The question considered is which of 13 crystals that contain scandium reaches a density of states near the Fermi level of 1.307 states/eV per atom, with a tolerance of 0.040 states/eV per atom. The density of states near the Fermi level is computed candidate by candidate, with LDA in VASP. Listed below is the mean atomic mass of each candidate, which is known beforehand.

```
candidate           mean atomic mass (u)
Sc2BC2 (I4/mmm)                    24.95
ScBN2 (R-3m)                       20.95
LaSc3C (Pm-3m)                     57.16
Sc2GaP3 (P-6m2)                    42.09
ScZrInCo2 (Cmmm)                   73.77
Sc2ZrAs2Se2 (Pmmm)                 69.85
La2ScTa (Pmm2)                    125.93
ScTiO3 (R3c)                       28.16
Lu2ScNb (Pmm2)                    121.95
ScTi6Ta (P-6m2)                    64.14
La2ScMo (Pmm2)                    104.68
Ba2ScSbS6 (Fm-3m)                  63.37
LaSc (P4/mmm)                      91.93
```

Earlier results for crystals that contain scandium show that those with a higher mean atomic mass mostly have a higher density of states near the Fermi level. This guides the choice of the next candidate.

1. The first calculation, for Sc2BC2, yields 0.365 states/eV per atom.
2. This result is too low. A crystal with a higher mean atomic mass is therefore next. This is LaSc, with a mean atomic mass of 91.93 u. It gives 1.028 states/eV per atom.
3. A linear estimate from the last two results places the target near a mean atomic mass of 120.12 u. The closest remaining candidate is Lu2ScNb, at 121.95 u, which yields 1.168 states/eV per atom.
4. Too low, so the search moves to a higher mean atomic mass. La2ScTa, with 125.93 u, gives 1.288 states/eV per atom.

As the result falls within the tolerance, this crystal is the one the search was for.